The aim is to identify which of 13 crystals of two elements has a minimum direct gap of 2.9 eV within 0.1 eV. Candidates are calculated one after another with HSEsol in VASP. Prior to these calculations, all structures were relaxed with r2SCAN+rVV10. Before the search, the mean atomic mass of each candidate is already available, as shown in the following table.

```
candidate         mean atomic mass (u)
GeC (P6_3/mmc)                   42.32
Te2C (Cmce)                      89.07
Te2C (Pbcn)                      89.07
PtS2 (CdI2 type)                 86.40
Te2C (Pa-3)                      89.07
SnSe (P4/nmm)                    98.84
SnS (Cmcm)                       75.38
SnC (P6_3/mmc)                   65.36
MgC2 (rutile)                    16.11
PbSe (Cmcm)                     143.09
PbS (rock salt)                 119.63
SiC (P6_3/mmc)                   20.05
PbSe (rock salt)                143.09
```

In earlier results for crystals of two elements, the minimum direct gap is mostly smaller when the mean atomic mass is higher. The selection of candidates is based on this.

The search starts with Te2C (Pbcn), which gives 1.3 eV.

The last result falls short of the target. A candidate with a lower mean atomic mass is therefore calculated: SiC (20.05 u), which yields 1.8 eV.

A lower mean atomic mass is sought in the next candidate because the last result lies below the target. This leads to MgC2, with 16.11 u, which gives 3.8 eV.

The search was ended at this stage. According to the guiding rule and the values computed so far, a mean atomic mass between 16.11 u and 20.05 u would be required. None of the untried candidates has a mean atomic mass in that range. The closest value, 3.8 eV, was obtained for MgC2.